Using PET-OMAD-S in UPET, we search for the biaxial strain in the (0001) plane at which SiC2 (P-3m1) has a mean nearest-neighbour distance of 1.629 Å, to within 0.001 Å. Calculations are available only at -1, -0.5, 0, +0.5 and +1 %.

A first run at 0 % returns 1.627 Å.

It is known that stretching a crystal usually moves its atoms apart. As the result was too low, the search moved to +0.5 % and obtained 1.629 Å. This value falls within the tolerance, and no further runs are needed.